Among 13 crystals of two elements, I searched for one with a band gap of 2.97 eV, within 0.20 eV. The calculations used PBE0 in the unnamed plane-wave code, one candidate per run. I took structures that had already been relaxed with PBEsol.

The mean atomic mass is already known for each candidate. Here it is:

\begin{tabular}{lrr}
\hline
candidate & structure & mean atomic mass (u) \\
\hline
InS & Pnnm & 73.44 \\
As2O3 & P-3m1 & 39.57 \\
MgO & P6\_3/mmc & 20.15 \\
MgF2 & rutile & 20.77 \\
Cu2O & Pn-3m & 47.70 \\
WO3 & P4/ncc & 57.96 \\
SiO2 & P4\_12\_12 & 20.03 \\
Lu2O3 & Ia-3 & 79.59 \\
ZnO & rock salt & 40.69 \\
BaH2 & Pnma & 46.45 \\
WS3 & P4/ncc & 70.00 \\
WSe3 & P4/ncc & 105.19 \\
Sc2O3 & Ia-3 & 27.58 \\
\hline
\end{tabular}

Earlier results tell us something about crystals of two elements. When the mean atomic mass is higher, the band gap is mostly smaller. I relied on that.

The search began with SiO2. That gives 8.14 eV. The value is too high. Next came WS3, with a higher mean atomic mass of 70.00 u. That gives 2.09 eV. From the last two runs, a linear estimate gives a mean atomic mass of roughly 62.73 u. WO3 has 57.96 u, the nearest of those left. The result is 2.99 eV. So this is the crystal that meets 2.97 eV.